A density of 5.7 g/cm³, to within 0.2 g/cm³, is sought among 16 crystals that contain oxygen. One candidate at a time is calculated with PBE in CP2K 2026.2. For each candidate, the mean atomic mass is available in advance, as shown below.

| candidate | structure | mean atomic mass (u) |
|---|---|---|
| NbMoO5 | I4mm | 38.41 |
| LaLuCu2O4 | C2/m | 63.12 |
| LaNbO4 | P-4m2 | 49.30 |
| BaHf2PbO6 | I-42m | 79.75 |
| LaYTi2O6 | P4/mmm | 41.95 |
| Si2GeSnO8 | Pm | 31.29 |
| SnPbO2 | R3m | 89.48 |
| PbZrO3 | cubic perovskite | 69.28 |
| SrCuO2 | Cmcm | 45.79 |
| Ba2WTeO8 | I-4 | 59.51 |
| SiGeSn2O8 | P1 | 38.84 |
| AuAsP2O7 | C2 | 40.53 |
| ZrSiGeO6 | P2 | 31.99 |
| Sr2Br2O | Cmmm | 70.21 |
| BaSrZrTiO6 | Pmm2 | 46.00 |
| SiGeSn2O8 | C2/m | 38.84 |

In earlier results for crystals that contain oxygen, the mean atomic mass and the density mostly rise together: a higher mean atomic mass is accompanied by a higher density. The choice of candidates follows this trend.

A first calculation is made for SiGeSn2O8 (P1), giving 3.3 g/cm³. Too low a value calls for a higher mean atomic mass, and LaLuCu2O4, with 63.12 u, is calculated next, yielding 6.2 g/cm³. A straight line through the last two results puts the target at a mean atomic mass of about 58.93 u. Of the remaining candidates, Ba2WTeO8 comes nearest (59.51 u) and gives 5.6 g/cm³. This crystal is accordingly taken as the one that was looked for, and no further crystals are examined.